This entry determines the strain along [001] under uniaxial stress at which the volume per atom of Si (diamond) reaches 19.90 Å³, within 0.01 Å³, using PBEsol calculations in Quantum ESPRESSO. Calculations are available only at the following settings: -1.6, -0.8, 0, +0.8 and +1.6 %.

At 0 %, the starting point, the result is 20.04 Å³. Given that stretching a crystal usually gives it more volume, and that the present result is too high, the search continues with −1.6 %. The value there is 19.90 Å³. Here the result is close enough to 19.90 Å³ to fall within the tolerance, which ends the search.